Target: a mean nearest-neighbour distance of 2.4023 Å for Ni4GeSn (P-6m2), within 0.0010 Å, reached by adjusting the pressure. Each run is a PBEsol calculation in VASP 6.6.1. No settings other than 0, 2.5, 5 and 7.5 GPa are available for runs.

At 0 GPa, the first result is 2.4123 Å.

The value so far is too high. Since pressure usually brings the atoms closer together, 5 GPa was run next. It gave 2.3918 Å.

The last two runs, joined by a straight line, point to about 2.4 GPa. At 2.5 GPa, the nearest available, 2.4017 Å is obtained.

This result lies within the tolerance, so no further runs are needed. Total: three runs.